The question here was which of the 13 crystals of space group P4/mmm reaches a formation energy of −0.41 eV/atom to within 0.10 eV/atom. I used r2SCAN in the unnamed code and calculated the candidates one after the other. For each candidate, the mean nearest-neighbour distance is known from earlier calculations, as shown in the following table.

```
candidate    mean nearest-neighbour distance (Å)
CoCuW2                                      2.61
CsCa2Nb3O10                                 2.07
Ta2WMo3                                     2.76
NbAl5Ni4                                    2.51
InNi2Cu                                     2.60
Hf3NbO8                                     2.18
GaAuTeSe                                    2.80
Nb3AlRu2                                    2.75
AlGaIr2                                     2.60
Ca2Co2O5                                    2.02
In4AuPd                                     2.79
ZrHfAsC                                     2.55
Sc3AlCu2                                    2.81
```

My choice was guided by a trend in earlier results for crystals of space group P4/mmm: those with a larger mean nearest-neighbour distance mostly also have a higher formation energy.

The first candidate I calculated was Hf3NbO8, and its formation energy came out as −3.41 eV/atom. Since the result was below the target, I moved to a larger mean nearest-neighbour distance and tried Sc3AlCu2 (2.81 Å), which gave −0.37 eV/atom. I reached the target with Sc3AlCu2 at −0.37 eV/atom, after two runs.